### ZnS (wurtzite): setting the band gap by strain along [11-20] under uniaxial stress

At what strain along [11-20] under uniaxial stress does the band gap of ZnS (wurtzite) reach 2.071 eV, within 0.007 eV? Calculations with PBEsol in GPAW 26.7.0 answer this. We may pick from -3.6, -2.4, -1.2 and 0 %. No other setting can be run.

First try: 0 %. This gives 2.155 eV. The first run used the setting at one end of the range. Its result was too high. Only settings on one side remain, so −1.2 % comes next. It gives 2.118 eV.

Next comes a linear estimate. The last two runs point to about −2.7 %. At −2.4 %, the closest setting, the result is 2.072 eV. Close enough. The target of 2.071 eV is reached, and the search ends after three runs.